# Finding the thickness of a film with (11-20) faces that gives Al2AsP (R3m) the wanted band gap

We want the thickness of a film with (11-20) faces at which Al2AsP (R3m) has a band gap of 2.11 eV, within 0.05 eV. The calculations for this are done with RPBE in VASP 6.6.1. Before these calculations, the crystal structures had been relaxed with a different method, PBEsol. Only the settings 3.9, 7.9, 11.8 and 15.8 Å can be used for the runs, so we have to pick from this list.

We start at 15.8 Å and get 1.10 eV. Here is what we know so far: the first run used the end of the range, and its value is too low. The remaining settings all lie on one side of it. Trying 11.8 Å next, we get 1.12 eV.

That was the right direction, but we are still short of the target. Going on to 7.9 Å gives 1.27 eV. Since the last step helped but fell short, the next run goes further, to 3.9 Å. It gives 2.14 eV. This result is within the tolerance, and we are done after four runs.